# Finding a target band gap among crystals with the rock-salt structure

G0W0@PBEsol calculations in VASP are used to find, among 11 crystals with the rock-salt structure, one with a band gap of 3.62 eV. A result within 0.20 eV counts as a match. Candidates are calculated one by one. The geometries used here come from an earlier relaxation with PBE.

The table below gives the known mean atomic mass of every candidate.

\begin{tabular}{lr}
\hline
candidate & mean atomic mass (u) \\
\hline
ZnO & 40.69 \\
BaTe & 132.47 \\
GeTe & 100.11 \\
BaS & 84.70 \\
BaO & 76.66 \\
PbSe & 143.09 \\
BaSe & 108.15 \\
KF & 29.05 \\
LiH & 3.97 \\
PbS & 119.63 \\
NaH & 12.00 \\
\hline
\end{tabular}

Among crystals with the rock-salt structure, those with a higher mean atomic mass mostly have a smaller band gap. The search uses this as a guide.

Starting with PbSe gives 0.72 eV. The value falls short. Moving to a lower mean atomic mass, the next candidate is BaS (84.70 u). It gives 3.55 eV. The target is met by BaS, whose value is 3.55 eV.